### Entropy at 298 K of ZnS (zinc blende) as a function of share of S replaced by O

This section determines the share of S replaced by O for which the entropy at 298 K of ZnS (zinc blende) is 27.92 J/(K·mol of atoms) within 0.30 J/(K·mol of atoms). All runs use PBEsol in VASP 6.6.1. Runs are available at 0, 25, 50, 75 and 100 % and at no intermediate or further settings.

A first run at 100 % results in 22.55 J/(K·mol of atoms). With the first run at the edge of the range giving too low a value, the search could only move in one direction. 75 % was therefore used next and gave 24.64 J/(K·mol of atoms).

The straight line through the two most recent results crosses the target at about 36 %. At 25 %, the nearest setting available, the result is 28.03 J/(K·mol of atoms). This meets the target within the tolerance. The search stops here, with three runs made in total.